The question was which of 9 crystals of space group C2/m that contain nitrogen has a formation energy of 0.472 eV/atom, within 0.050 eV/atom. I calculated the formation energy one candidate at a time with PBE+D3(BJ) in VASP. For each candidate, the volume per atom is known from previous calculations:

| candidate | volume per atom (Å³) |
|---|---|
| Li2N3 | 8.8 |
| ZrSnN2Cl2 | 17.5 |
| CuTe2C2N2 | 20.1 |
| B2PN | 12.0 |
| CdSe3N | 21.6 |
| ZnSe3N | 19.5 |
| HgSe3N | 21.5 |
| AlB3N4 | 9.7 |
| ZnS3N | 16.8 |

For crystals of space group C2/m that contain nitrogen, previous results suggest that the volume per atom and the formation energy mostly rise together. Candidates with a larger volume per atom should therefore have a higher formation energy, and I chose on that basis. B2PN came first and gave -0.246 eV/atom. With the result too low, ZrSnN2Cl2 came next because of its larger volume per atom (17.5 Å³). It gave -1.085 eV/atom. The result for ZrSnN2Cl2 moved away from the target, against the rule of thumb, so the volume per atom is clearly not all that counts. With the result too low, HgSe3N came next because of its larger volume per atom (21.5 Å³). It gave 0.443 eV/atom. This one fits, and the search ended after three runs.